Among 10 crystals that contain potassium, which one comes to a maximum zone-centre phonon frequency without LO shift of 805.7 cm⁻¹, within 30.0 cm⁻¹? To find out, PBE calculations are run in VASP, one crystal at a time. The volume per atom of each candidate is known from earlier calculations:

\begin{tabular}{lr}
\hline
candidate & volume per atom (Å³) \\
\hline
KI (CsCl type) & 41.001 \\
KLiTa2O6 (Cmmm) & 12.711 \\
KPb2 (cubic Laves) & 37.042 \\
KBiO3 (R-3c) & 15.440 \\
KHgSb (P6\_3/mmc) & 36.412 \\
KSbN2O8 (R-3) & 12.366 \\
KAg2SbS4 (I-42m) & 26.592 \\
KNbSe3 (R3m) & 28.078 \\
KNaF2 (R-3m) & 16.246 \\
RbKGeF6 (P3m1) & 16.254 \\
\hline
\end{tabular}

Among crystals that contain potassium, a larger volume per atom has mostly gone with a lower maximum zone-centre phonon frequency without LO shift in earlier results. The search uses this to pick candidates.

For KBiO3, the first candidate, the result is 570.8 cm⁻¹. Below the target. Next is KSbN2O8, with a volume per atom of 12.366 Å³, which is smaller. The calculation gives 1330.8 cm⁻¹. That is above the target, so the next candidate has a larger volume per atom: KLiTa2O6, at 12.711 Å³. It gives 891.3 cm⁻¹. No crystal was found. Over three runs, the results narrowed the expected volume per atom to the range from 12.711 Å³ to 15.440 Å³, and the rule used for the search points to the same range. None of the remaining candidates has a volume per atom there. KLiTa2O6 came closest, with 891.3 cm⁻¹.